Biaxial strain in the (001) plane needed for a given maximum zone-centre phonon frequency without LO shift in In5As4P (I-4)

Runs with PBEsol in the unnamed plane-wave code are used to find the biaxial strain in the (001) plane at which In5As4P (I-4) reaches a maximum zone-centre phonon frequency without LO shift of 313.8 cm⁻¹. A deviation of up to 0.8 cm⁻¹ is accepted. Calculations can be done for -2, -1, 0, +1 and +2 % and for no other setting.

The first run, at 0 %, gives 302.3 cm⁻¹. The value is below the target. The direction is not yet known, so a second run follows at +1 %. It gives 299.9 cm⁻¹.

Wrong direction. The next run goes to the other side, at −1 %, and yields 307.9 cm⁻¹. Drawing a straight line through the last two results gives about −2.5 %. The nearest setting we can use is −2 %. There the value is 313.4 cm⁻¹. The tolerance is met, so the search ends. It took four runs in total.